The task is to identify which of 10 films with (110) faces reaches a band gap of 2.02 eV within 0.08 eV. Calculations with r2SCAN in VASP 6.6.1 treat one candidate at a time. For each candidate, the mean nearest-neighbour distance is known from earlier calculations and is given below.

| candidate | crystal structure | film | mean nearest-neighbour distance (Å) |
|---|---|---|---|
| HfAl(110) | Cmcm | 9.3 Å | 2.72 |
| YHg(110) | CsCl type | 7.8 Å | 3.18 |
| SrHf5(110) | P2/m | 11.1 Å | 2.96 |
| SiGeO4(110) | C222_1 | 5.0 Å | 1.65 |
| ZnSnAs2(110) | I-42d | 6.2 Å | 2.49 |
| HgS(110) | zinc blende | 4.2 Å | 2.47 |
| Al2Ru(110) | I4/mmm | 8.9 Å | 2.55 |
| AlRu(110) | CsCl type | 8.4 Å | 2.57 |
| Mg2C(110) | antifluorite | 15.3 Å | 2.30 |
| SrPbTe2(110) | – | 9 Å, Pb at the surface | 3.16 |

For films with (110) faces, earlier results indicate that the mean nearest-neighbour distance and the band gap mostly move in opposite directions: a larger mean nearest-neighbour distance tends to accompany a smaller value of band gap. The choice of candidates follows this.

The calculation for HfAl(110), taken first, yields 0.00 eV.

To raise the value, the next candidate is Mg2C(110), with a smaller mean nearest-neighbour distance of 2.30 Å. Its result is 0.94 eV.

A straight line through the last two results places the target at a mean nearest-neighbour distance of about 1.82 Å. Of the remaining candidates, SiGeO4(110) comes closest with 1.65 Å, and it gives 5.01 eV.

After three runs, the search is closed without a result. The rule used to guide it, combined with the values found, requires a mean nearest-neighbour distance between 1.65 Å and 2.30 Å, and none of the candidates not yet tried lies in that range. Of the crystals computed, Mg2C(110) came closest, with 0.94 eV.